**Finding the strain along [0001] under uniaxial stress at which Ni3W2Si (P6_3/mmc) reaches a target volume per atom**

We want the strain along [0001] under uniaxial stress at which Ni3W2Si (P6_3/mmc) has a volume per atom of 11.859 Å³. A tolerance of 0.004 Å³ is allowed. The runs use r2SCAN+rVV10 in the unnamed plane-wave code. The setting is limited to a fixed set. It can take -1.5, -1, -0.5 and 0 %, and nothing in between.

The first run is at 0 %. It gives 11.891 Å³. The value so far is too high. Since stretching a crystal usually gives it more volume, the next setting is -0.5 %. It gives 11.861 Å³. Close enough. The search stops after two runs.